Setting the elastic constant C44 of MgB2 (P6/mmm) by share of Mg replaced by Ti

We want the share of Mg replaced by Ti at which MgB2 (P6/mmm) has an elastic constant C44 of 219 GPa, give or take 10 GPa. I used PBEsol in Quantum ESPRESSO to find it. Any run would have to use one of 0, 25, 75 and 100 %.

At 25 %, the first result is 109 GPa. That is too low. One run doesn't show which way to go, so I made a second one at 75 %. It gives 219 GPa. That is within the tolerance, so the search stops here.